This entry searches 12 crystals of space group P4/mmm for one with a density of 6.806 g/cm³, allowing 0.400 g/cm³. I calculate candidates in turn with r2SCAN+rVV10, using the unnamed plane-wave code.

Each candidate's mean atomic mass is already available and appears in the table below.

```
candidate  mean atomic mass (u)
ZnPb3O4                   93.87
AlCuPt2                  120.17
TaAlC2                    57.99
In2Ni                     96.11
HgPb3O4                  110.77
NiPt                     126.89
Al2CoAg                   55.19
Ba2InSbO6                 60.72
Ba2TaInO6                 66.64
SrTiAl2O6                 28.54
SrZr3O6                   45.73
Ba2ZrTiO6                 50.97
```

For crystals of space group P4/mmm, earlier results suggest that a higher mean atomic mass mostly goes with a higher density, and the choice of candidates follows this.

1. HgPb3O4 is calculated first and gives 10.902 g/cm³.
2. Too high, so I pick Ba2TaInO6, whose mean atomic mass is lower at 66.64 u. Its result is 7.750 g/cm³.
3. A straight line through the last two results puts the target at a mean atomic mass of about 53.42 u. Of those left, Al2CoAg comes nearest (55.19 u). It gives 6.705 g/cm³.

So this is the crystal that fits the target of 6.806 g/cm³. The search ends after three runs.